Which biaxial strain in the (100) plane gives AlGaIn2S6 (P1) the wanted mean nearest-neighbour distance

This search looks for the biaxial strain in the (100) plane that gives AlGaIn2S6 (P1) a mean nearest-neighbour distance of 2.2713 Å, within 0.0006 Å. Each run is a calculation with r2SCAN in VASP. The calculations could be run only at -1.5, 0, +1.5 and +3 %.

The first run, at 0 %, gives 2.2757 Å. The result is too high. Basic physics says that stretching a crystal usually moves its atoms apart. This makes -1.5 % the sensible next setting. It returns 2.2714 Å. That is within the tolerance, so the search ends here.